**Searching films that contain oxygen for a chosen electron affinity**

Here the question is which of 11 films that contain oxygen reaches an electron affinity of 4.965 eV, within 0.090 eV. We answer it by calculating one candidate after another with LAK in VASP. A prior relaxation with PBEsol supplies the crystal structures for these calculations. The table below collects the band gap of every candidate, taken from earlier calculations.

| candidate | crystal structure | film | band gap (eV) |
|---|---|---|---|
| Al2SiGeO7(010) | Cm | 11.8 Å | 3.674 |
| GeO2(0001) | P3_121 | 9.5 Å | 4.330 |
| SiGeO4(100) | Pmn2_1 | 8.4 Å | 1.847 |
| Ge3Sn3S4O8(001) | – | 8 Å, S at the surface | 1.018 |
| AlGaCu2O4(001) | Pnnm | 4.4 Å | 1.085 |
| TiO2(101) | I4_1/amd | 14.0 Å | 2.920 |
| ZrHfO4(100) | P2_1 | 10.1 Å | 3.854 |
| CdSnO3(001) | C2/m | 21.1 Å | 1.448 |
| CaMnO3(100) | Pnma | 7.9 Å | 0.534 |
| MgZnGe3O8(100) | – | 10 Å, Zn at the surface | 3.885 |
| Ge3Se2O4(101) | – | 7 Å, Se at the surface | 1.147 |

The choice follows a trend from earlier results for films that contain oxygen: those with a larger band gap mostly have a smaller electron affinity.

For the first candidate, Ge3Sn3S4O8(001), the calculation gives 5.629 eV. Too high, so we pick a crystal with a larger band gap. The choice is SiGeO4(100), at 1.847 eV, which gives 5.458 eV. A straight line through the last two results puts the target at a band gap of about 4.237 eV. Of the candidates left, GeO2(0001) comes nearest with 4.330 eV, and it gives 4.415 eV. The last two results, joined by a straight line, reach the target at a band gap of about 3.021 eV. Next comes TiO2(101), the closest left at 2.920 eV, which gives 4.912 eV. This crystal fits the target of 4.965 eV, and the search concludes after four runs in total.